The volume per atom of ScNiSb (half-Heusler) should come to 18.37 Å³, give or take 0.02 Å³. We vary the strain along [001] under uniaxial stress and compute the volume per atom with PBEsol in GPAW. We can only run the calculations at -2.4, -1.2, 0, +1.2 and +2.4 %.

The first run, at 0 %, gives 18.24 Å³. The current value is too low, and stretching a crystal usually gives it more volume. We therefore try +2.4 % and get 18.48 Å³. A straight line through the last two runs reaches the target near +1.3 %. The closest available setting is +1.2 %, which gives 18.36 Å³. The result meets the tolerance. We stop here.